We want to find the number of layers at which GeS (Pnma) has an electron affinity of 3.374 eV, give or take 0.020 eV. To get there, we run rVV10 in the unnamed code. Keep in mind that the choices are 1, 2, 3 and 5 layers. We can't do a run at any other setting.

We start at 3 layers and get 3.607 eV. That's too high, and from one run we can't tell which way to go, so we try 5 layers. It gives 3.679 eV.

We moved away from the target there, so next we go to 2 layers, on the opposite side, which gives 3.547 eV. The last step went the right way but not far enough, so we go further, to 1 layer. That gives 3.373 eV. So we're within the tolerance, and that ends the search.